For NiSi (Pnma), the pressure is varied until the density is within 0.02 g/cm³ of 6.05 g/cm³. All runs use PBE in the unnamed code. No runs are provided outside the set 0, 1.8, 4.2 and 9 GPa.

The search starts at 9 GPa, which gives 6.19 g/cm³.

4.2 GPa is chosen next. The value so far is too high, and pressure raises the density. The run with 4.2 GPa gives 6.04 g/cm³. This is within the tolerance, and the search ends.